## Picking a crystal by its maximum zone-centre phonon frequency without LO shift from crystals that contain antimony

Which of these 11 crystals that contain antimony has a maximum zone-centre phonon frequency without LO shift of 314.5 cm⁻¹, within 20.0 cm⁻¹? We calculate the maximum zone-centre phonon frequency without LO shift for one candidate at a time, using PBEsol in Quantum ESPRESSO. We already have the mean atomic mass for all candidates, as listed here:

```
candidate      structure  mean atomic mass (u)
GaInSb2            P-4m2                 107.0
GaSb         zinc blende                  95.7
B3SbAsP             Imm2                  43.3
SbO2                C2/c                  51.3
GaBSbAs              R3m                  69.3
Sb2O3               Pccn                  58.3
Ga4SbAs2P          P-42m                  72.7
SrCd2Sb2           P-3m1                 111.2
KMgSb             P4/nmm                  61.7
Al2GaSbP2          I-4m2                  51.2
Al2In2Sb3As         Pmm2                  90.5
```

Here is a helpful pattern from earlier results: among crystals that contain antimony, the maximum zone-centre phonon frequency without LO shift mostly falls as the mean atomic mass rises. So we let the mean atomic mass guide our choice.

1. The first candidate is B3SbAsP, which gives 722.3 cm⁻¹.
2. The value is above the target. We move to a higher mean atomic mass and pick Al2In2Sb3As, with 90.5 u, which gives 322.2 cm⁻¹.

So this is the crystal we were looking for, and the search stops here after two runs.